# Locating a prescribed shear modulus within crystals that contain gold

Target: a shear modulus of 23.40 GPa, within 0.80 GPa. Candidates: 13 crystals that contain gold. Method: PET-MAD-S 1.6 in UPET, one candidate per run.

From earlier calculations, the volume per atom is known for each candidate. The values are:

```
candidate            volume per atom (Å³)
LiAu4 (R-3m)                         16.9
Li4Cu3Au3Ge2 (Cm)                    16.1
Rb2KAu3Sb2 (R-3m)                    32.7
ZnAu2GeTe2Se2 (P1)                   27.5
InAg9AuBi (Amm2)                     18.8
Ag3Au2 (R-3m)                        17.5
Ga2InAu3C3 (P-62m)                   16.1
NaAuAs (P6_3/mmc)                    23.6
Ag9AuBi2 (Cmmm)                      19.4
AgAu3 (Cu3Au type)                   17.7
CuAu2Sn3 (P6_3/mcm)                  21.6
RbLiAu2 (P4/mmm)                     23.1
SrAu2SiS4 (I222)                     23.7
```

The choice of the next candidate follows a trend from earlier results for crystals that contain gold: where the volume per atom is larger, the shear modulus is mostly lower.

The search starts with ZnAu2GeTe2Se2, which gives 10.60 GPa.

This is too low, so the next candidate has a smaller volume per atom: Ag9AuBi2, with 19.4 Å³. It gives 17.77 GPa.

The value is too low. The candidate Li4Cu3Au3Ge2 has a smaller volume per atom, 16.1 Å³, and its result is 30.62 GPa.

By a linear estimate, the target corresponds to a volume per atom of about 18.0 Å³. Among the remaining crystals, AgAu3 at 17.7 Å³ is closest. It gives 23.38 GPa.

The search ends with this crystal.